This part searches for a value of the pressure that brings the electron mean free path at 300 K of Mo (bcc) to 14.20 nm. Results within 0.05 nm count as a match. The method is r2SCAN, and the program is the unnamed code. The set of possible settings is 0, 2.5, 5, 7.5 and 10 GPa, and no others can be run.

At 0 GPa, the first run gives 13.25 nm. The first result, taken at the outermost setting, was under the target. The search can only move one way from there, so 2.5 GPa followed, giving 13.51 nm. A straight line through the last two runs reaches the target at about 9.1 GPa. The nearest available setting is 10 GPa. It gives 14.20 nm. This value is close enough to 14.20 nm. No further runs are needed.